# Selecting from crystals of space group I-4m2 by c-axis lattice thermal conductivity at 300 K

This entry records a search among 8 crystals of space group I-4m2 for one with a c-axis lattice thermal conductivity at 300 K of 7.46 W/(m K), within 0.70 W/(m K). Candidates are calculated one after another with PET-OMat-S, using UPET 0.3.1.

The candidates and their transverse speed of sound, taken from earlier calculations, are shown below.

| candidate | transverse speed of sound (km/s) |
|---|---|
| Al2In3P5 | 3.1 |
| AlGa2AsP2 | 3.4 |
| AlGa2In2P5 | 3.1 |
| AlGa2Sb3 | 2.5 |
| AlGa2As2P | 3.1 |
| AlIn2N3 | 3.4 |
| GaIn2Bi3 | 1.5 |
| AlIn2AsP2 | 2.8 |

For crystals of space group I-4m2, previous results suggest that the c-axis lattice thermal conductivity at 300 K is mostly higher when the transverse speed of sound is higher, and the candidates are chosen with this in mind.

The first candidate is AlIn2N3, with a c-axis lattice thermal conductivity at 300 K of 46.20 W/(m K). The value is above the target. The next candidate has a lower transverse speed of sound: GaIn2Bi3, at 1.5 km/s, which gives 3.51 W/(m K). The value is below the target. The next candidate has a higher transverse speed of sound: AlGa2Sb3, at 2.5 km/s, which gives 22.00 W/(m K). Search closed after three runs. On the evidence gathered, the wanted transverse speed of sound should lie between 1.5 km/s and 2.5 km/s. None of the candidates not yet calculated falls in that window. Of those calculated, GaIn2Bi3 came nearest, at 3.51 W/(m K).